Matching a required volume per atom among crystals that contain indium

Among 12 crystals that contain indium, one with a volume per atom of 32.5 Å³ to within 0.7 Å³ is sought. Each candidate in turn is calculated with PET-OMat-S in UPET 0.3.1.

For all candidates, the mean atomic mass is known beforehand. It is listed below.

```
candidate,mean atomic mass (u)
MnInNiSn (F-43m),86.8
In2Cu2AgAu (P-6m2),110.3
In4As3P (Amm2),89.4
AlIn5P6 (Pm),65.6
Al2Ga5InN8 (I-4m2),39.3
AlInSbAs (P3m1),84.6
LiInCd2Se4 (I-42m),82.8
Ga5InP6 (P3m1),54.1
In2Sn (antifluorite),116.1
GaIn5As2P4 (P1),76.5
GaInBi2 (P3m1),150.6
In2Co3 (R-3m),81.3
```

For crystals that contain indium, previous results indicate that the volume per atom is mostly larger where the mean atomic mass is higher. The search uses this to select candidates.

The search starts with In4As3P, which gives 28.8 Å³.

This is too low, so a crystal with a higher mean atomic mass comes next: In2Cu2AgAu, with a mean atomic mass of 110.3 u. It gives 18.0 Å³.

The rule of thumb fails for In2Cu2AgAu, whose result lies further from the target. Other things besides the mean atomic mass matter, and the search continues. Since the value is too low, GaInBi2 is chosen next for its higher mean atomic mass of 150.6 u. It yields 37.2 Å³.

This is too high, so a crystal with a lower mean atomic mass comes next: In2Sn, with a mean atomic mass of 116.1 u. It gives 32.1 Å³.

With this result the search is complete after four runs, and this crystal is the one sought.